### Selecting from crystals of space group C2/c that contain oxygen a crystal of given minimum direct gap

Among 9 crystals of space group C2/c that contain oxygen, we seek one whose minimum direct gap is 4.00 eV within 0.10 eV, calculating candidates one by one with PBEsol in SIESTA 5.4.2. Earlier calculations give the volume per atom of each candidate, as listed in the table below.

| candidate | volume per atom (Å³) |
|---|---|
| YBiO4 | 13.22 |
| ScTaO4 | 10.87 |
| NaMgBO3 | 10.06 |
| YTaO4 | 12.09 |
| VAg3O4 | 13.88 |
| LaBiO4 | 14.88 |
| Ta2O5 | 11.81 |
| TaPO5 | 12.55 |
| ScAlO3 | 9.45 |

In earlier results for crystals of space group C2/c that contain oxygen, the volumes per atom and minimum direct gaps have mostly moved in opposite directions, a larger volume per atom usually meaning a smaller minimum direct gap. The selection follows this pattern. For VAg3O4, the first crystal calculated, the minimum direct gap is 1.09 eV. The value lies below the target, and ScTaO4, whose volume per atom of 10.87 Å³ is smaller, is tried next. The result is 3.74 eV. Joining the last two results by a straight line suggests a volume per atom near 10.57 Å³. Among those left, NaMgBO3 (10.06 Å³) is the nearest and gives 3.68 eV. Contrary to the rule of thumb, NaMgBO3 has moved away from the target, and so the volume per atom cannot be the only factor. We carry on with the remaining candidates. As the result falls short of the target, the next candidate should have a smaller volume per atom. ScAlO3, with 9.45 Å³, yields 3.96 eV. This is the crystal that was sought, and the search ends after four runs.